At which biaxial strain in the (110) plane does the maximum atomic spin moment of MnPd (CsCl type) equal 3.82 μB, within 0.01 μB? Calculations with PBE in FLEUR settle it. The geometries were not relaxed in these runs. They had been relaxed with PBEsol before. Only -1.5, 0, +1.5 and +3 % can be used. Other settings are not available for runs.

First run: at 0 %, the value is 3.80 μB. Too low so far. To find the direction, the next run is at +3 %. The result is 3.85 μB.

The last two runs define a straight line. It meets the target near +1.2 %. The run is made at +1.5 %, the nearest setting, and gives 3.82 μB. This lies within the tolerance. The search took three runs.

The following table gathers every run from the text. Each appears in the order it was made.

```
strain (%),max. spin moment of an atom (μB)
0,3.80
3,3.85
1.5,3.82
```